Target: a volume per atom of 13.32 Å³ for Si3GeSeN4O (P1), within 0.03 Å³. Calculations with CHGNet 0.3.0+D3(BJ) in the chgnet package search over biaxial strain in the (100) plane. Runs can be made at -1.5, -0.75, 0, +0.75 and +1.5 % and at no other settings.

A first calculation at 0 % yields 13.17 Å³.
It is known that stretching a crystal usually gives it more volume. With the current value too low, the next setting is +1.5 %, giving 13.43 Å³.
A straight line through the last two runs reaches the target at about +0.87 %. The nearest available setting, +0.75 %, gives 13.32 Å³.
That is close enough to 13.32 Å³, within tolerance, so no further run is made.